Biaxial strain in the (0001) plane as a control on the mean nearest-neighbour distance of YAlIn2N4 (P3m1)

For YAlIn2N4 (P3m1), the question is which biaxial strain in the (0001) plane yields a mean nearest-neighbour distance of 2.0824 Å within 0.0008 Å. Calculations with PET-OMAD-S, carried out in UPET 0.3.1, provide the answer. It should be kept in mind that the calculations were restricted to 0, +0.75, +1.5 and +2.25 %.

The search opens with a run at +1.5 %, which gives 2.0770 Å. The current value is too low, and the physics offers a clear guide here: stretching a crystal usually moves its atoms apart. Following this, the search turns to +2.25 %, where the value is 2.0826 Å. This meets the target of 2.0824 Å within the tolerance, which concludes the search after two runs. To reach exactly 2.0824 Å, an interpolation between the runs suggests a setting of about +2.223 %.